The task is to find, among 11 crystals that contain tin, one whose band gap is 1.226 eV within 0.070 eV. Candidates are calculated one by one with PBEsol, using GPAW 26.7.0. The crystal structures had been relaxed beforehand with LDA. Each candidate's mean atomic mass is known beforehand and appears in the table below.

| candidate | structure | mean atomic mass (u) |
|---|---|---|
| Sn3C | P-3m1 | 92.04 |
| Li3ZnPt3Sn | Pmm2 | 98.77 |
| SnC3O8 | C2/m | 23.56 |
| SnO2 | rutile | 50.24 |
| Ti3SnC4 | P-43m | 38.79 |
| TiSnPb2O6 | P4/mmm | 67.70 |
| CoSn | P6/mmm | 88.82 |
| SnH5CI3N2 | Amm2 | 45.37 |
| Si5SnC6 | P3m1 | 27.60 |
| ZrSnPb2O6 | R3m | 72.03 |
| Pd3Sn | P-6m2 | 109.49 |

Among crystals that contain tin, a higher mean atomic mass has mostly gone together with a smaller band gap in earlier results, and the search makes use of this.

For CoSn, the first candidate, the calculation gives 0.000 eV. Below the target as it is, this result calls for a crystal with a lower mean atomic mass. The choice falls on SnO2, with 50.24 u, which gives 1.165 eV. This crystal is the one sought, and the search ends after two runs.